The task: find, among 10 crystals that contain tungsten, a crystal whose density of states near the Fermi level equals 0.136 states/eV per atom to within 0.020 states/eV per atom. WC calculations in SIESTA handle one candidate at a time. The structures come from a prior relaxation with PBEsol. We start from the known mean atomic mass of all candidates:

```
candidate         mean atomic mass (u)
TiWBC (R3m)                       63.6
TiWCO (R3m)                       64.9
TaW2 (Fmmm)                      182.9
Ti2WMoSi4 (Pmm2)                  61.0
TiWPC (R3m)                       68.7
TaCu6W (P-6m2)                    93.3
TiAl5AgW2 (Fmm2)                  73.1
V2WCN2 (Amm2)                     54.3
AlWPC (P3m1)                      63.5
NbCo6W (P-6m2)                    78.8
```

Among crystals that contain tungsten, a higher mean atomic mass mostly goes with a higher density of states near the Fermi level, according to earlier results. This guides our choice of candidates.

First we compute TaW2 and find a density of states near the Fermi level of 0.439 states/eV per atom.

The value lies above the target, so the next candidate has a lower mean atomic mass: NbCo6W at 78.8 u, giving 0.943 states/eV per atom.

The rule of thumb fails for NbCo6W: its result moves away from the target. The mean atomic mass is not all that counts, and the search continues. Since the value is too high, we choose V2WCN2, with a lower mean atomic mass of 54.3 u, and obtain 0.145 states/eV per atom.

The result satisfies the target 0.136 states/eV per atom, so the search ends here. It takes three runs.